Using GPAW at the PBE+D3(BJ) level, we looked for a crystal among 12 crystals of space group Cm whose minimum direct gap is 1.252 eV, within 0.070 eV, one calculation at a time. Earlier calculations give the mean nearest-neighbour distance of each candidate:

```
candidate    mean nearest-neighbour distance (Å)
Hf5Se7S3                                    2.60
Ga2In4TeSe5                                 2.60
W2MoSe2S4                                   2.43
AsPN2F4                                     1.64
HfSn2Se5S                                   2.66
Al6Se5S                                     2.42
BiSbSe3                                     2.72
AlInS3                                      2.40
Bi5SbTe9                                    3.07
WMo3Se7S                                    2.49
Sb4AsTe4Br                                  2.92
Sn2Se3S                                     2.66
```

For crystals of space group Cm, earlier results show that a larger mean nearest-neighbour distance mostly goes with a smaller minimum direct gap. The choice of candidate follows this. The search starts with BiSbSe3, giving 0.244 eV. Below the target, hence a smaller mean nearest-neighbour distance: AlInS3, with 2.40 Å, gives 1.927 eV. From the last two runs, a linear estimate points to a mean nearest-neighbour distance of about 2.53 Å. WMo3Se7S, with 2.49 Å, is closest among the rest and yields 1.249 eV. That identifies the crystal sought, and no further candidates are needed.